This search sought the strain along [100] under uniaxial stress giving CdSe4S (Pmn2_1) a uniaxial stress of -0.80 GPa, within 0.08 GPa. All runs used r2SCAN+D3(BJ) with VASP. Runs were possible only at -1.6, -0.8, +0.8 and +1.6 %.

A first calculation at +0.8 % returned 0.39 GPa.

The last value came out too high. As more stretching needs more tensile stress, the appropriate side was clear, and -1.6 % produced -0.80 GPa.

As this lay within the tolerance, the search stopped here, having used two runs.